Goal: find, among 12 crystals of space group R3m that contain phosphorus, one with a mean nearest-neighbour distance of 2.57 Å (±0.04 Å). Each candidate is calculated in turn with LDA in CP2K. For all candidates the mean atomic mass is known already:

| candidate | mean atomic mass (u) |
|---|---|
| Ga2In3P5 | 63.9 |
| Al7SbAs5P | 51.2 |
| Al2Ga2As3P | 56.1 |
| MgCuPCl | 38.6 |
| SnSb2P2I2 | 96.9 |
| B2PN | 16.7 |
| InB6Sb5P2 | 60.7 |
| Al2Ga3As3P2 | 55.0 |
| In4SbP2N | 82.1 |
| B4AsPN2 | 22.1 |
| In2SbP | 95.6 |
| GaInAsP | 72.6 |

Among crystals of space group R3m that contain phosphorus, those with a higher mean atomic mass have mostly had a larger mean nearest-neighbour distance in earlier results. That guides which candidate to try. I started with Al7SbAs5P. Its mean nearest-neighbour distance comes out as 2.43 Å. As the value fell short of the target, InB6Sb5P2, whose mean atomic mass is higher at 60.7 u, was calculated next and gave 2.17 Å. The result of InB6Sb5P2 moved away from the target, so the mean atomic mass is only part of the picture. As the value fell short of the target, In2SbP, whose mean atomic mass is higher at 95.6 u, was calculated next and gave 2.60 Å. It matches 2.57 Å, which ends the search after three runs.